Calculations with optB88-vdW in SIESTA 5.4.2 were used to find the biaxial strain in the (0001) plane that brings the band gap of GaIn3Te2S2 (P3m1) to 0.20 eV within 0.01 eV. The computed settings are restricted to -0.75, 0, +0.75 and +1.5 %.

The search starts at 0 %, with a result of 0.22 eV. Too high. With only one run, the direction is unknown, so +1.5 % was tried next. The result is 0.15 eV.

From a straight line through the previous two runs, the target is expected at about +0.43 %. The next run was therefore made at +0.75 % and gives 0.17 eV. Neither 0 % nor +0.75 %, which are neighbouring settings, gives a result within the tolerance of the target, although the target of 0.20 eV lies between their results. The closer of the two is 0 %, at 0.22 eV. The target would be reached at about +0.30 % on a straight line between them.